## Looking through crystals of the CdI2 type for a given minimum optical phonon frequency

I am looking for a crystal among 8 crystals of the CdI2 type whose minimum optical phonon frequency is 146 cm⁻¹, within 4 cm⁻¹. Each candidate is calculated in turn with r2SCAN in VASP 6.6.1.

For all candidates the mean atomic mass is known in advance:

| candidate | mean atomic mass (u) |
|---|---|
| MnNi2 | 57.44 |
| Al2Ni | 37.55 |
| Al2Cu | 39.17 |
| Cr2C | 38.67 |
| Co2Ag | 75.25 |
| Ta2C | 124.64 |
| NbMo2 | 94.94 |
| V2N | 38.63 |

Among crystals of the CdI2 type, the mean atomic mass and the minimum optical phonon frequency have mostly moved in opposite directions in earlier results: where the mean atomic mass is higher, the minimum optical phonon frequency is usually lower. The search uses this as a guide.

1. The calculation for Al2Ni, the first candidate, gives 177 cm⁻¹.
2. Since the value is too high, a higher mean atomic mass is needed. Al2Cu has 39.17 u and gives 164 cm⁻¹.
3. Above target. The next choice is MnNi2, with a higher mean atomic mass of 57.44 u, giving 121 cm⁻¹.

Summary after three runs: the search found no crystal. With 146 cm⁻¹ as the target, the search rule and the results in hand place the wanted mean atomic mass between 39.17 u and 57.44 u, and no remaining candidate has a value there. The closest result was 164 cm⁻¹, for Al2Cu.